Tuning the mean nearest-neighbour distance of WMo3Se7S (single layer) by biaxial strain in its plane

For WMo3Se7S (single layer), we seek the biaxial strain in its plane at which the mean nearest-neighbour distance equals 2.512 Å within 0.001 Å, using LAK calculations in VASP 6.6.1. For reference, the available settings are -2, -1, 0, +1 and +2 %, and no others.

The first run, at +2 %, gives 2.533 Å. It is known that stretching a crystal usually moves its atoms apart. With the current value too high, the next setting to try is 0 %, which yields 2.519 Å. The last two points define a straight line that meets the target at about −1.0 %. At −1 %, the closest available setting, the value is 2.512 Å. That is close enough to the target of 2.512 Å, and the search stops here.